For RbZr2InO6 (I-42m), the pressure is varied until the band gap comes to 1.51 eV within 0.01 eV. Runs use SIESTA with revPBE. Runs are possible only at 0, 2, 4 and 6 GPa.

At 4 GPa, the first calculation gives 1.63 eV. This is too high, and one run does not show which way to go, so a second run is made at 2 GPa. It gives 1.57 eV. A straight line through the last two runs reaches the target at about 0.0 GPa. The nearest available setting, 0 GPa, gives 1.51 eV. The run at 0 GPa gives 1.51 eV, which meets the target of 1.51 eV. The search took three runs.

The table below lists all runs described above, in the order in which they were made.

```json
[
  {"pressure (GPa)": 4, "band gap (eV)": 1.63},
  {"pressure (GPa)": 2, "band gap (eV)": 1.57},
  {"pressure (GPa)": 0, "band gap (eV)": 1.51}
]
```